Picking out one of the crystals of space group P4mm that contain carbon by its density

Here 10 crystals of space group P4mm that contain carbon are screened for a density of 10.9 g/cm³, with a tolerance of 0.3 g/cm³, by calculating one candidate after the other with PBE in the unnamed code.

The table below gives the mean atomic mass of each candidate, which is already available.

```json
[
  {"candidate": "Si3C4", "mean atomic mass (u)": 19},
  {"candidate": "TaMo2C3", "mean atomic mass (u)": 68},
  {"candidate": "TiNi3C", "mean atomic mass (u)": 47},
  {"candidate": "WSi2C3", "mean atomic mass (u)": 46},
  {"candidate": "LiBC3", "mean atomic mass (u)": 11},
  {"candidate": "C", "mean atomic mass (u)": 12},
  {"candidate": "B3C2Br", "mean atomic mass (u)": 23},
  {"candidate": "Na3TlC", "mean atomic mass (u)": 57},
  {"candidate": "Ti2C5", "mean atomic mass (u)": 22},
  {"candidate": "MgIr4C3", "mean atomic mass (u)": 104}
]
```

The choice of candidates is guided by earlier results for crystals of space group P4mm that contain carbon, in which a higher mean atomic mass has mostly gone together with a higher density.

Starting with TiNi3C, the calculation gives 7.1 g/cm³. That is too low, so the next candidate should have a mean atomic mass that is higher: MgIr4C3, with 104 u. It gives 10.7 g/cm³. Since this meets the target value 10.9 g/cm³, the search is finished.